We ask at which strain along [100] under uniaxial stress the transverse strain of Sr2ZrRuO6 (C2/m) reaches -0.235 %, within 0.050 %. We answer this with PBEsol calculations in Quantum ESPRESSO. Calculations are available only at -1.5, -0.75, +0.75 and +1.5 %.

We start at -0.75 %. This gives 0.235 %.
The current result is too high. It is known that a crystal that is stretched in one direction usually shrinks across it. This points to +0.75 %, which yields -0.234 %.
The target, -0.235 %, is thus met within the tolerance. In total the search took two runs.